Which of 12 crystals of space group P-6m2 that contain carbon has a bulk modulus of 203 GPa, within 10 GPa? We calculate the bulk modulus for one candidate at a time, with PBEsol in the unnamed plane-wave code. The volume per atom of every candidate is already known from earlier calculations. Here they are.

```
candidate,volume per atom (Å³)
Ti5C2N3,9.910
Nb2VCN2,10.128
Ta2NbCN2,10.832
TiAl2W3C2,13.111
LiIn2TlC2,17.579
TaAlMoC,13.623
KIn2TlC2,21.187
NbRuMoC,13.065
TiV2CN2,8.954
TaNb4C2N3,10.897
TaVCO,11.512
NaIn2TlC2,19.764
```

Among crystals of space group P-6m2 that contain carbon, a larger volume per atom mostly goes with a lower bulk modulus, according to earlier results. The search uses this to pick the next candidate.

1. We start with LiIn2TlC2. The result is 41 GPa.
2. That is too low. So the next crystal should have a smaller volume per atom. We pick TaVCO, with 11.512 Å³. It gives 254 GPa.
3. A linear estimate puts the ideal volume per atom at about 12.965 Å³. Among those left, NbRuMoC is nearest with 13.065 Å³. It gives 277 GPa.
4. Against expectation, NbRuMoC moved the value away from the target. The volume per atom is only part of the story. We keep looking. To bring the value down, we need a larger volume per atom. TaAlMoC has 13.623 Å³ and gives 202 GPa.

TaAlMoC hits the mark at 202 GPa. It took four runs to get there.